**Which of the crystals that contain bismuth has the wanted effective electron mass**

The search covers 13 crystals that contain bismuth for an effective electron mass of 0.283 mₑ, within 0.020 mₑ. Each candidate is run separately with r2SCAN+D3(BJ) in VASP. Earlier calculations give the band gap of each candidate:

| candidate | structure | band gap (eV) |
|---|---|---|
| BiSbSe3 | C2/m | 0.7 |
| Bi6Te3Se4S2 | Cm | 1.2 |
| BiBr3 | P2_1/c | 3.1 |
| Bi3SbS6 | Cm | 1.1 |
| BiSb3Te5Se | R3m | 0.3 |
| Bi2S3 | Pnnm | 0.9 |
| BiSb3S8 | Cm | 1.3 |
| Ge3Bi2O9 | P6_3/m | 3.6 |
| Bi5SbS9 | Cm | 0.9 |
| BiSbTe3 | P2/m | 0.5 |
| NbBiC2 | P6_3mc | 0.6 |
| BiTeCl | P6_3mc | 1.5 |
| Bi5SbTe4S5 | Cm | 0.5 |

Since a larger band gap has mostly meant a larger effective electron mass for crystals that contain bismuth in earlier results, the next candidate is picked by its band gap. First candidate: BiSb3S8, with an effective electron mass of 0.357 mₑ. This is too high. The next candidate should have a smaller band gap. Bi2S3, at 0.9 eV, gives 0.207 mₑ. Linear estimate: a band gap of about 1.1 eV. Nearest remaining candidate Bi3SbS6 (1.1 eV), result 0.282 mₑ. This crystal fits the target, so the search stops here.